### Searching among crystals that contain beryllium for a prescribed formation energy

This section follows a search among 8 crystals that contain beryllium for a formation energy of -0.907 eV/atom, within 0.060 eV/atom, in which the candidates are calculated one at a time with SevenNet-0 in SevenNet 0.13.0. The mean atomic mass is already known for every candidate and is listed in the table below.

| candidate | mean atomic mass (u) |
|---|---|
| ZnBe3SeO3 (Pm) | 27.42 |
| ZnBeSe2 (I-42d) | 58.08 |
| ZnBeO2 (I-42d) | 26.60 |
| CaTiBePb2 (P4/nmm) | 102.27 |
| RbNaBeF4 (P6_3) | 27.64 |
| ZnBeS2 (R-3m) | 34.63 |
| Be2Fe2CoNiSi2 (P-4m2) | 37.94 |
| BeCdO2 (P3m1) | 38.36 |

For crystals that contain beryllium, earlier results suggest a simple guide: a higher mean atomic mass usually comes with a higher formation energy. The choice of candidates follows this rule. A first calculation, for ZnBeO2, gives -2.095 eV/atom. To raise the result, a crystal with a higher mean atomic mass is chosen, namely ZnBeSe2 at 58.08 u, and it yields -0.747 eV/atom. To bring the result down, a crystal with a lower mean atomic mass is chosen, namely BeCdO2 at 38.36 u, and it yields -1.590 eV/atom. Taken together, the results so far and the rule that guided the search place the wanted crystal at a mean atomic mass between 38.36 u and 58.08 u. None of the candidates not yet computed falls within that interval, so the search ends here without a match. The closest result was that of ZnBeSe2, at -0.747 eV/atom.